The question is at which biaxial strain in the (110) plane the volume per atom of CdCu2SnTe4 (I-42m) reaches 31.19 Å³, within 0.09 Å³. We answer it with BEEF-vdW calculations in VASP 6.6.1. Only -2.4, -1.2, 0, +1.2 and +2.4 % are possible settings for a run here.

The first run, at 0 %, gives 32.07 Å³.
The value so far is too high. Since stretching a crystal usually gives it more volume, the next setting to try is -2.4 %, and it gives 31.17 Å³.
That lands within the tolerance around the target 31.19 Å³, and we stop.